Screening of single layers for a target in-plane Young's modulus

Among 10 single layers, a crystal with an in-plane Young's modulus of 37.21 N/m within 2.00 N/m is sought. The in-plane Young's modulus is calculated for one candidate at a time, with CHGNet 0.3.0 in the chgnet package.

Listed below is the mean nearest-neighbour distance of every candidate, as known from earlier calculations.

```
candidate,mean nearest-neighbour distance (Å)
Bi2S3,2.7869
KF,2.6568
SnO2,2.1258
Bi2Te3,3.0801
Zr2HfSe6,2.6931
TiTeS,2.5555
W2Se3S,2.4848
GaS,2.3563
ZrSe2,2.7097
B3P2N,1.5980
```

The choice is guided by earlier results for single layers, in which a larger mean nearest-neighbour distance mostly came with a lower in-plane Young's modulus.

A value of 6.93 N/m is calculated for the first candidate, Bi2Te3.

A smaller mean nearest-neighbour distance is sought because the last value is too low. The candidate KF (2.6568 Å) is taken and gives 24.91 N/m.

From a straight line through the two most recent points, a mean nearest-neighbour distance of about 2.3672 Å is expected to meet the target. Among those left, GaS (2.3563 Å) is nearest, and its result is 37.54 N/m.

For GaS, the 37.54 N/m obtained lies within the tolerance, so GaS is taken as the answer.